To determine at which thickness of a film with (10-10) faces the surface energy of CdTe (P3_121) comes to 0.531 J/m² (within 0.004 J/m²), we performed a series of PBEsol calculations with SIESTA. Runs can be carried out only at 5.2, 9.1, 13.1 and 17 Å, with no intermediate settings.

The first run, at 9.1 Å, gives 0.457 J/m².

The result lies below the target. Because the direction of change is not yet known, a second run at 17 Å was performed, which gives 0.531 J/m². The result lies close enough to 0.531 J/m² to fall within the tolerance, and no further runs are needed.